Search over pressure for a wanted lattice parameter c of CaHfAl2O6 (Imm2)

It was to be found at which pressure the lattice parameter c of CaHfAl2O6 (Imm2) comes to 5.0738 Å, within 0.0030 Å. For this, calculations were run with PBEsol in VASP. The answer has to be looked for among 0, 3, 6, 9 and 12 GPa, since runs are possible at these settings only.

First, a run at 0 GPa was made, giving 5.1293 Å. So far the value is too high. The next setting, 6 GPa, was picked on the side indicated by the fact that pressure usually shortens the lattice parameters, and it gave 5.1002 Å.

A straight line through the last two results gives about 11.4 GPa for the target. The nearest available setting is 12 GPa, which gave 5.0736 Å. The tolerance is met by this value, so the search was concluded.